Computational search for a given formation energy in crystals that contain tantalum

Among 8 crystals that contain tantalum, one with a formation energy of -1.3540 eV/atom, within 0.0500 eV/atom, is sought. The formation energy is calculated for one candidate at a time at the PBEsol level with GPAW. The volume per atom of each candidate, as known from earlier calculations, is listed in the following table.

```
candidate    structure  volume per atom (Å³)
TiTa2N3         I4/mmm                 10.16
TaAs           WC type                 17.08
TaCuSe3           Amm2                 19.95
Ta3W             Fm-3m                 17.09
Ta3Ge       Cu3Au type                 16.84
RbNaTa4O12       F-43m                 15.99
TaNbAs2           P3m1                 18.06
TaWCN               Cm                 10.51
```

In previous results for crystals that contain tantalum, the volume per atom and the formation energy tend to rise together, so a larger volume per atom is taken to indicate a higher formation energy when candidates are selected. Calculation of the first candidate, TaNbAs2, gives 0.1173 eV/atom. The value exceeds the target, so a candidate with a smaller volume per atom is chosen. For TaWCN (10.51 Å³), -0.7025 eV/atom is obtained. As the result is too high, TiTa2N3 is calculated next, its volume per atom of 10.16 Å³ being smaller. It yields -1.3599 eV/atom. With this value, the target of -1.3540 eV/atom is reached, and this crystal was taken as the answer after three runs.